## Screening crystals that contain magnesium for a target effective hole mass

The question is which of 15 crystals that contain magnesium has an effective hole mass of 0.27 mₑ, within 0.04 mₑ. The effective hole mass is calculated one candidate at a time with WC in FLEUR. Structural relaxation was done separately, using PBEsol.

Earlier calculations give the minimum direct gap for every candidate. The following table lists them.

```
candidate,structure,minimum direct gap (eV)
CsMgF3,cubic perovskite,6.895
MgTiO3,R3m,3.246
MgS,wurtzite,3.303
CaMgO2,R-3m,4.364
MgZn2SeS2,P3m1,1.697
MgPb2SeS2,P3m1,1.518
MgO,wurtzite,3.368
CaMg2Bi2,P-3m1,0.518
MgZn3Se2S2,P3m1,1.659
Mg3Te2S,P-3m1,1.186
MgSe,wurtzite,2.502
MgCdHgS3,P3m1,0.666
CaMg2Sb2,P-3m1,1.390
MgZnSe2,P3m1,1.549
MgTe2,Pa-3,1.003
```

Within crystals that contain magnesium, the minimum direct gaps and effective hole masses from earlier results mostly rise together. A larger minimum direct gap thus points to a larger effective hole mass. This guides which candidate is tried next.

We start with Mg3Te2S. The calculation gives 0.32 mₑ. The result exceeds the target. So we choose MgTe2, whose minimum direct gap is smaller at 1.003 eV. Its result is 0.60 mₑ. The result for MgTe2 moved away from the target, against the rule of thumb. So minimum direct gap is not all that counts. To lower the result, we choose CaMg2Bi2, whose minimum direct gap of 0.518 eV is smaller. The calculation gives 0.10 mₑ. From a linear estimate through the last two points, the target lies at a minimum direct gap of about 0.683 eV. MgCdHgS3, at 0.666 eV, comes closest and returns 0.25 mₑ. This is the crystal that was looked for. No further candidates need to be checked.